The question here is which of 9 crystals that contain copper has a formation energy of -1.569 eV/atom, within 0.060 eV/atom. The formation energy was calculated with PBE+U in VASP 6.6.1, for one candidate at a time.

The table below lists the mean atomic mass of each candidate, which is already known.

| candidate | structure | mean atomic mass (u) |
|---|---|---|
| GdCu8P4 | I4/m | 60.73 |
| Mn3CrCu4O8 | R-3m | 37.44 |
| EuCu4P2 | P4_2/mnm | 66.87 |
| CoCuF5 | Pnma | 31.07 |
| Nb2Fe2Cu2O9 | P-3c1 | 37.91 |
| FeCuSiO4 | Pnma | 30.21 |
| V2CuO5 | Cmcm | 30.68 |
| NiCu5O4 | Pmn2_1 | 44.04 |
| VCu2SiO5 | P2_1 | 31.79 |

For crystals that contain copper, earlier results indicate that the formation energy is mostly higher where the mean atomic mass is higher. The choice of candidates follows this trend.

We started with EuCu4P2, which gives -0.436 eV/atom.

This is too high, so the next candidate should have a lower mean atomic mass. We chose NiCu5O4, with a mean atomic mass of 44.04 u, which gives -0.590 eV/atom.

This is above the target, so we turned to FeCuSiO4, whose mean atomic mass of 30.21 u is lower. Its result is -2.052 eV/atom.

A linear estimate from the last two results places the target near a mean atomic mass of 34.78 u. The closest remaining candidate is Mn3CrCu4O8, at 37.44 u, which gives -1.576 eV/atom.

This crystal therefore meets the requirement, and no further candidates need to be calculated.